Which of 12 crystals of space group Pm that contain tellurium has a band gap of 0.721 eV, within 0.090 eV? We calculate the band gap for one candidate at a time with r2SCAN in VASP. The structures used here come from a prior relaxation with PBEsol. Each candidate's mean atomic mass is known in advance, as the following table shows.

```
candidate      mean atomic mass (u)
Pt2Te3Se                        142
BaSrTe2O6                        58
Zn2Pb2TeSe3                     114
AgAu3Hg4Te4I4                   157
Mg2Zn2Te3S                       74
Cd6Te3Se2S                      104
Mg2ZnCdTe4                       92
Cd3HgTe4                        131
Ca2TeSeO6                        38
Hg2Pb2TeSe3                     148
SnPbTeSe                        133
TaNbW2Te8                       139
```

Among crystals of space group Pm that contain tellurium, earlier results indicate that the mean atomic mass and the band gap tend to move in opposite directions. This is used to guide the choice.

Starting with Mg2ZnCdTe4, the calculation gives 1.831 eV.

With the result above the target, we try Hg2Pb2TeSe3, whose mean atomic mass of 148 u is higher. Its result is 0.844 eV.

A straight line through the last two results puts the target at a mean atomic mass of about 155 u. Of the remaining candidates, AgAu3Hg4Te4I4 (157 u) comes closest, and it gives 0.688 eV.

This is the crystal we were looking for, so the search stops here.